At which biaxial strain in the (001) plane does the volume per atom of LiInO (P4/mmm) reach 12.89 Å³, within 0.03 Å³? This section answers the question with r2SCAN calculations in VASP. Calculations are available only at -2.25, -1.5, -0.75 and 0 %.

The search starts at 0 %, where the result is 13.26 Å³.

It is known that stretching a crystal usually gives it more volume. Given a result that is too high, the search continued with -1.5 %, which gave 12.91 Å³. The value falls within the tolerance, which ends the search after two runs.